The biaxial strain in the (001) plane at which MgSe (zinc blende) attains a chosen in-plane stress

Using UPET 0.3.1 with PET-OMat-S, we looked for the biaxial strain in the (001) plane at which MgSe (zinc blende) attains an in-plane stress of -0.7 GPa, accepting results within 0.1 GPa. Runs are available at -3, -1.5, +1.5 and +3 % and at no other settings.

The first run, at -3 %, gives -1.5 GPa.

The value so far is too low. Since more stretching needs more tensile stress, the next run moved to -1.5 %, which gave -0.7 GPa.

This is close enough to -0.7 GPa to satisfy the tolerance, and the search stops at this point.